For WMo (Imma), the uniaxial stress should reach -3.2 GPa, within 0.7 GPa. The task is to find the strain along [010] under uniaxial stress at which this happens. Each run is a PET-MAD-S 1.6 calculation in UPET. Results can be computed for -2.4, -1.2, +1.2 and +2.4 %, but not for any other setting.

I started at +1.2 %. This gives 3.2 GPa. So far the result is too high. Since more stretching needs more tensile stress, the next setting should be -1.2 %. The run with -1.2 % gives -3.3 GPa. The result matches -3.2 GPa within the tolerance. So the search stops after two runs.